Calculations with SevenNet-l3i5, run in SevenNet 0.13.0, are used to find the strain along [100] under uniaxial stress that gives Si2GeSnO8 (C2) a density of 3.148 g/cm³ within 0.005 g/cm³. Runs may be made at -2, -1, 0, +1 and +2 %. No other settings are possible.

The search begins at 0 %, with a result of 3.192 g/cm³. It is known that stretching a crystal usually lowers its density. With the current value too high, this points to +1 % as the next setting, which gives 3.170 g/cm³. From a straight line through the last two points, about +2.0 % is expected to meet the target. The nearest setting is +2 %, and it gives 3.147 g/cm³. This is within the tolerance, and the search ends here.